The aim is to find the share of Ni replaced by Pt at which NiSi2 (fluorite) has a Young's modulus of 69.4 GPa, to within 1.0 GPa. Runs are made with PET-OMAD-S in UPET. Only the following settings can be run: 0, 25, 75 and 100 %.

The first run, at 0 %, gives 134.0 GPa. First run: extreme setting, value too high. Only the settings on one side remain, so 25 % comes next. Result: 100.5 GPa. Not far enough yet. The next setting, 100 %, lies further in the same direction and gives 67.3 GPa. Since the results at 25 % and 100 % bracket the target, we try 75 %, which lies in between, and get 72.5 GPa. Since 75 % and 100 % are adjacent settings and the target 69.4 GPa lies between their results, the search cannot go further. Neither result is within the tolerance. The closer is 100 %, giving 67.3 GPa. A linear estimate between the two places the target at roughly 90 %.